The aim is to find the biaxial strain in the (001) plane at which Cu2ZnSnSe4 (I-42m) has a density of 5.65 g/cm³, within 0.01 g/cm³. The density is calculated with PET-OMat-S+D3(BJ) in UPET 0.3.1. The available settings are limited to -1.2, 0, +1.2 and +2.4 %.

A first calculation at 0 % gives 5.69 g/cm³. It is known that stretching a crystal usually lowers its density. With the value so far too high, the search moves to +2.4 %, which yields 5.62 g/cm³. A linear estimate from the last two runs places the target near +1.4 %. The closest setting that can be run is +1.2 %, and it gives 5.65 g/cm³. With this result inside the tolerance, the search is complete after three runs.